### Tuning the mean nearest-neighbour distance of FePtAs (P-62m) by share of As replaced by Sb

We search for the share of As replaced by Sb that brings the mean nearest-neighbour distance of FePtAs (P-62m) to 2.50 Å. The tolerance is 0.01 Å. All runs use PBE in VASP. The runs are limited to 0, 33.3, 66.7 and 100 %.

We start at 66.7 %. The result is 2.62 Å. Too high so far. To find the direction, we try 0 %. The result is 2.50 Å. This result meets the target. The search stops after two runs.